The runs below search 11 crystals of space group C2/m that contain strontium for one whose longitudinal speed of sound is 2.749 km/s, allowing 0.040 km/s either way. Each run covers one candidate and uses PBEsol in VASP. Listed below is the volume per atom for each candidate, known from calculations carried out earlier.

| candidate | volume per atom (Å³) |
|---|---|
| Sr2Sb2S3O2 | 21.3 |
| Sr2BiSbO6 | 14.7 |
| Sr2CuAuO4 | 14.8 |
| Sr2PtSO6 | 14.0 |
| SrCaMg4Sb4 | 28.8 |
| Ba4Sr2H3N3 | 20.8 |
| Sr6Si2SO | 28.8 |
| Sr2SiCN4 | 17.7 |
| Sr2PtSeO6 | 14.8 |
| BaSrCd4As4 | 26.0 |
| Sr | 52.2 |

Within crystals of space group C2/m that contain strontium, previous results show an opposite trend between the two properties: as the volume per atom increases, the longitudinal speed of sound mostly decreases. The next candidate is chosen with this in mind.

First, Ba4Sr2H3N3 is calculated. Its longitudinal speed of sound is 3.600 km/s.

To bring the result down, the search picks a crystal with a larger volume per atom: SrCaMg4Sb4 (28.8 Å³). It gives 4.352 km/s.

With SrCaMg4Sb4, the result went the wrong way. This shows that the volume per atom is not the only factor, and the search continues from here. To bring the result down, the search picks a crystal with a larger volume per atom: Sr (52.2 Å³). It gives 2.775 km/s.

With this result the search is complete. It took three runs in total.